At which biaxial strain in the (0001) plane would the mean nearest-neighbour distance of Hg2SeS (P3m1) come to 2.5989 Å, within 0.0020 Å? This was determined by PBEsol calculations in GPAW 26.7.0. Only the settings -2.4, -1.2, 0, +1.2 and +2.4 % were available for the runs.

A first calculation was made at +1.2 %. The result was 2.5922 Å.

At this point the result was too low. It is known that stretching a crystal usually moves its atoms apart. The search therefore moved to +2.4 %, which gave 2.6038 Å. The target of 2.5989 Å fell between the results of +1.2 % and +2.4 %, two neighbouring settings, and neither result was within the tolerance. The search therefore ended without a match. Of the two, +2.4 % came closest, with 2.6038 Å. Interpolating linearly between the two results gave an estimate of about +1.9 % for the target.